Which of 13 crystals that contain strontium has a formation energy of -3.1545 eV/atom, within 0.0900 eV/atom? The formation energy is calculated with r2SCAN+D3(BJ)-ATM in the unnamed code, one candidate at a time.

The table below lists the mean nearest-neighbour distance of every candidate, taken from earlier calculations.

| candidate | mean nearest-neighbour distance (Å) |
|---|---|
| SrHgPI (Pmm2) | 2.82 |
| Sr2ZnAsP (Cmc2_1) | 2.71 |
| SrCaHf2O6 (Cmmm) | 2.16 |
| SrCaTi2O6 (R3) | 1.98 |
| SrCl2 (Pnnm) | 2.89 |
| Sr2HfNbO6 (P4/mmm) | 2.19 |
| SrCu2S2 (I4/mmm) | 2.53 |
| Sr2ScNbO6 (Fm-3m) | 2.16 |
| Sr2TiO4 (I4/mmm) | 2.10 |
| Sr2HfSnO6 (Fm-3m) | 2.20 |
| SrTiO3 (R-3) | 2.00 |
| SrTa2O6 (P-31m) | 2.05 |
| SrPdS2O (Cmcm) | 2.24 |

Among crystals that contain strontium, a larger mean nearest-neighbour distance has mostly gone with a higher formation energy in earlier results, and the search uses this as a guide.

First, SrTa2O6 is calculated. Its formation energy is -3.2802 eV/atom. Below target, so the search moves to Sr2TiO4, with a larger mean nearest-neighbour distance (2.10 Å), and obtains -3.3977 eV/atom. Contrary to the rule of thumb, Sr2TiO4 lies further from the target than the previous candidate. The mean nearest-neighbour distance evidently does not decide the outcome alone, and the search goes on. To bring the value up, SrCaHf2O6 is chosen for its larger mean nearest-neighbour distance of 2.16 Å. It yields -3.6451 eV/atom. The result for SrCaHf2O6 moved away from the target, against the rule of thumb, so the mean nearest-neighbour distance is not all that counts. The search continues. Since the value is below the target, the next candidate has a larger mean nearest-neighbour distance: SrPdS2O at 2.24 Å, giving -1.2003 eV/atom. The last two results, on a straight line, place the target near a mean nearest-neighbour distance of 2.18 Å. We take Sr2HfNbO6, the closest of the rest at 2.19 Å, and obtain -3.3672 eV/atom. Since the value is below the target, the next candidate has a larger mean nearest-neighbour distance: Sr2HfSnO6 at 2.20 Å, giving -3.0994 eV/atom. This is the crystal the search was looking for.